The target is a Fermi velocity of 5.160 ×10⁵ m/s for ZrAg (P4/nmm), with a tolerance of 0.020 ×10⁵ m/s. The setting varied is pressure. Each run is a PBEsol calculation in VASP. The choice of setting is limited to 0, 3, 6, 9 and 12 GPa.

Starting at 0 GPa gives a value of 4.951 ×10⁵ m/s. The search began at the end of the range. That first value was too low. So the remaining settings all lie on one side. Next comes 6 GPa, which gives 5.169 ×10⁵ m/s. This is within the tolerance of the target. The search ends. Interpolating between runs gives about 5.75 GPa for exactly 5.160 ×10⁵ m/s.